# Reaching a set minimum direct gap in KYMgN2 (P-4m2) by changing the pressure

For KYMgN2 (P-4m2), which pressure brings the minimum direct gap to 2.89 eV, within 0.01 eV? We calculate it with HSE06@PBE, using GPAW 26.7.0. We used structures already relaxed with PBEsol and did not relax them again. The settings we can actually compute are 0, 1, 2, 3 and 4 GPa, and no others.

Run one, at 0 GPa: 2.61 eV. The first run used a setting at the end of the range. Its result was too low. Only settings on one side remain. The next run uses 1 GPa. It gives 2.70 eV.

From the last two runs, a straight line gives about 3.1 GPa. Closest available is 3 GPa, which gives 2.84 eV. A linear estimate through the last two runs points to about 3.7 GPa. We run the nearest setting, 4 GPa, and obtain 2.90 eV. That is within the tolerance, so the search stops here.